The aim of this search is to find the strain along [11-20] under uniaxial stress at which the volume per atom of Zr2TiAl (R-3m) reaches 20.509 Å³, within 0.005 Å³. Each run is an EAM calculation in LAMMPS. Runs are available only at the following settings: -1.6, -0.8, 0, +0.8 and +1.6 %.

A first run is made at +0.8 %. It gives 20.523 Å³.

Because stretching a crystal usually gives it more volume, and the value so far is too high, the workflow moves to 0 %. This run gives 20.499 Å³. At this point the search stops with no match. The results for 0 % and +0.8 % enclose the target of 20.509 Å³, but both lie outside the tolerance, and no setting exists between them. The closest result belongs to 0 %, which gives 20.499 Å³. A straight line through the two results meets the target at about +0.33 %.